The effective electron mass of WMo3Se4S4 (P3m1) depends on the biaxial strain in the (0001) plane. We look for the biaxial strain in the (0001) plane that gives 0.600 mₑ, within 0.001 mₑ. For this we run PBE+D3(BJ) calculations in VASP. The calculations can be done only at -2, -1, 0 and +1 %.

The first run is at −1 %. It gives 0.553 mₑ.

Too low so far. A single run cannot show the direction. We therefore try +1 %, which gives 0.603 mₑ.

The results at −1 % and +1 % lie on either side of the target. A run at 0 %, between them, gives 0.598 mₑ.

The settings 0 % and +1 % are neighbours. The target of 0.600 mₑ lies between their results. Neither result is within the tolerance. The closer one is 0 %, with 0.598 mₑ. A straight line between the two results reaches 0.600 mₑ at about +0.4 %.